The target is an ionisation energy of 4.038 eV, within 0.100 eV. There are 9 films that contain potassium to choose from. Candidates are calculated one by one, using HSE06@PBE in GPAW 26.7.0. The structures came from an earlier relaxation. That relaxation used r2SCAN.

Earlier calculations give the band gap of each candidate. The table lists them.

| candidate | crystal structure | film | band gap (eV) |
|---|---|---|---|
| KAgBr2(10-10) | P-3m1 | 11.0 Å | 3.416 |
| K2S(111) | antifluorite | 4.2 Å | 2.701 |
| KBrO3(11-20) | R3m | 5.9 Å | 6.062 |
| KCSN(010) | Pbcm | 9.9 Å | 5.306 |
| KInS2(11-20) | R-3m | 5.8 Å | 2.692 |
| KClO3(11-20) | R3m | 5.7 Å | 6.835 |
| RbKS3(100) | Cmc2_1 | 14.7 Å | 2.413 |
| K4HfCS6(010) | Imm2 | 11.3 Å | 2.837 |
| K2Te(111) | antifluorite | 9.5 Å | 2.734 |

Earlier results cover films that contain potassium. In them, the ionisation energy is mostly higher where the band gap is larger. This helps decide which candidate to try. The search begins with K2S(111). The ionisation energy is 3.836 eV. Too low. The next candidate needs a larger band gap. That is K4HfCS6(010), at 2.837 eV. Its result is 5.540 eV. The result is above the target. A crystal with a smaller band gap is needed. K2Te(111) has a band gap of 2.734 eV, and it gives 4.037 eV. This crystal meets the target of 4.038 eV. The search is complete.